Searching films that contain sulfur for a target ionisation energy

Among 9 films that contain sulfur, we look for an ionisation energy of 4.76 eV, with a tolerance of 0.05 eV. The ionisation energy is calculated with r2SCAN in VASP, one crystal after another. The table below lists the mean nearest-neighbour distance of each candidate, taken from earlier calculations.

\begin{tabular}{lrrr}
\hline
candidate & crystal structure & film & mean nearest-neighbour distance (Å) \\
\hline
Ag2S(010) & Cmcm & 10.4 Å & 2.4149 \\
ZrSO(100) & P4/nmm & 9.0 Å & 2.2996 \\
ZrSeS(110) & Imma & 10.7 Å & 2.5248 \\
Cd5TeSe2S2(100) & I-4m2 & 6.5 Å & 2.5802 \\
Cu2GeS3(010) & Cc & 5.6 Å & 2.2182 \\
GeSnSeS(11-20) & R3m & 6.0 Å & 2.4546 \\
InCd2CuS4(100) & I-42m & 5.6 Å & 2.3859 \\
Pb2SeS(100) & Pmn2\_1 & 4.3 Å & 2.7748 \\
Rb2S(111) & antifluorite & 18.1 Å & 3.3636 \\
\hline
\end{tabular}

In earlier results for films that contain sulfur, a larger mean nearest-neighbour distance usually came with a lower ionisation energy. The search makes use of this.

1. First we calculate ZrSO(100) and obtain 6.18 eV.
2. Since the value is too high, we move to Pb2SeS(100), which has a larger mean nearest-neighbour distance (2.7748 Å). The result is 4.96 eV.
3. The result is above the target. Next is Rb2S(111), with a larger mean nearest-neighbour distance of 3.3636 Å, which gives 3.00 eV.

The search ends here without a match. Going by the results so far and the rule that guided the search, the crystal we want should have a mean nearest-neighbour distance between 2.7748 Å and 3.3636 Å, but none of the candidates we have not yet tried falls in that range. The closest result was that of Pb2SeS(100), at 4.96 eV.